My question here is which of 16 crystals that contain germanium reaches a maximum zone-centre phonon frequency without LO shift of 846.96 cm⁻¹, with a tolerance of 30.00 cm⁻¹. I answered it by calculating candidates one after another with MACE-MPA-0 in MACE 0.3.16. The table below gives the mean nearest-neighbour distance for each candidate, as obtained in earlier calculations.

\begin{tabular}{lrr}
\hline
candidate & structure & mean nearest-neighbour distance (Å) \\
\hline
Ge3As4 & P31c & 2.4775 \\
Ti3Co3SiGe2 & P-62m & 2.4461 \\
Pd4SiGe3 & I4mm & 2.5394 \\
TiGe2SnO6 & Fm-3m & 2.1223 \\
SiGe7 & P3m1 & 2.4512 \\
TiGeO3 & cubic perovskite & 2.1060 \\
Ge2Pb2Te3Se & Pmmm & 3.0812 \\
SiGe & P-6m2 & 2.3988 \\
Nb3Co3Si2Ge & P-6 & 2.4492 \\
Pd2SiGe & Pmm2 & 2.5294 \\
ZrGeO4 & C2/m & 1.8591 \\
ScGeSbSe4 & I-4m2 & 2.7566 \\
Ti3CoPd2Ge3 & Amm2 & 2.4949 \\
MgGe2SnO7 & C2 & 1.8198 \\
TaWSi2Ge2 & P4mm & 2.6633 \\
BaCu2GeO4 & P-3m1 & 1.9319 \\
\hline
\end{tabular}

Earlier results for crystals that contain germanium show that those with a larger mean nearest-neighbour distance mostly have a lower maximum zone-centre phonon frequency without LO shift. I use this to guide the choice of the next candidate.

I began with Ti3Co3SiGe2, for which the maximum zone-centre phonon frequency without LO shift comes out as 401.55 cm⁻¹. This is too low, so I turned to a crystal with a smaller mean nearest-neighbour distance: MgGe2SnO7, whose mean nearest-neighbour distance is 1.8198 Å. It gives 911.08 cm⁻¹. A linear estimate from the last two results places the target near a mean nearest-neighbour distance of 1.8986 Å. The closest remaining candidate is BaCu2GeO4 (1.9319 Å), which gives 711.88 cm⁻¹. A straight line through the last two results puts the target at a mean nearest-neighbour distance of about 1.8559 Å. Of the remaining candidates, ZrGeO4 comes nearest, at 1.8591 Å, and it gives 849.02 cm⁻¹. This is the crystal I was looking for, so the search ends here, after four runs.